# Setting the volume per atom of HfCoSi (half-Heusler) by varying the biaxial strain in the (110) plane

Which biaxial strain in the (110) plane gives HfCoSi (half-Heusler) a volume per atom of 15.97 Å³, within 0.02 Å³? We address this with PET-OMat-S calculations in UPET 0.3.1. Calculations are available only at -2.25, -1.5, -0.75 and 0 %.

At 0 %, the first calculation yields 16.11 Å³.

The current result is too high. It is known that stretching a crystal usually gives it more volume. This points to -0.75 %, which yields 15.98 Å³.

With this result inside the tolerance, the search stops.